## Searching crystals of four elements for a target shear modulus

We search 13 crystals of four elements for a shear modulus of 85.27 GPa within 2.00 GPa, calculating each candidate separately with MACE-MPA-0+D3(BJ) in MACE 0.3.16.

The table below shows the formation energy of each candidate, as found in earlier calculations.

```
candidate,formation energy (eV/atom)
Mg3Zn4CdO8 (Pm),-1.985
Y2GaInO6 (P-6m2),-2.861
ZrHfTi2S8 (Pm),-1.471
Mg4ZnCdO6 (Cm),-2.336
Ba2TaGaN4 (P4mm),-0.940
WMoTeSe3 (C2/m),-0.529
Sr2ZrSnO6 (P4/m),-2.987
BaSrHf2O6 (Fm-3m),-3.615
AlGaSeS (P3m1),-0.716
Lu2GaBiO6 (P-6m2),-2.705
Sc2AlAg3O6 (C2/m),-2.313
Ga5SbAs2P2 (R3m),-0.277
ZrHf3Se2S6 (Cm),-1.601
```

Earlier results for crystals of four elements show that those with a higher formation energy mostly have a lower shear modulus. This guides the choice among the candidates.

The first candidate is ZrHfTi2S8, with a shear modulus of 35.46 GPa. That is too low, so the next candidate has a lower formation energy: BaSrHf2O6, at -3.615 eV/atom. It gives 102.24 GPa. A linear estimate through the last two results gives a formation energy of about -3.070 eV/atom for the target. Sr2ZrSnO6, at -2.987 eV/atom, comes closest among those left and yields 86.43 GPa. That matches the target of 85.27 GPa within the tolerance, and the search ends after three runs.